Setting the lattice parameter a of ZrSi3O8 (Fmm2) by varying the share of Si replaced by Sn

Calculations with SevenNet-l3i5 in SevenNet 0.13.0 are used to find the share of Si replaced by Sn at which the lattice parameter a of ZrSi3O8 (Fmm2) equals 5.8157 Å within 0.0400 Å. The choice is limited to 0, 33.3, 66.7 and 100 %, since calculations are possible at these settings and at no others.

The first run, at 0 %, gives 5.4845 Å.
Since the first run already used an end setting and fell short, the remaining candidates all lie on one side of it. Of these, 33.3 % was tried next and gave 5.8295 Å.
Since the result is within the tolerance, the search ends.